The task is to find the thickness of a film with (10-10) faces that brings the band gap of ZnO (wurtzite) to 0.950 eV. A deviation of up to 0.020 eV is accepted. We use PW91 in VASP 6.6.1. The geometries come from an earlier relaxation with PBEsol. Only the settings 5.6, 8.4, 11.2 and 14 Å are available for runs.

We start at 8.4 Å. The result is 1.059 eV. The result exceeds the target. We need a second point to find the direction. At 5.6 Å we get 1.332 eV. The value moved away from the target. We try the other direction, at 11.2 Å. It yields 0.936 eV. This matches the target within the tolerance, so the search ends after three runs.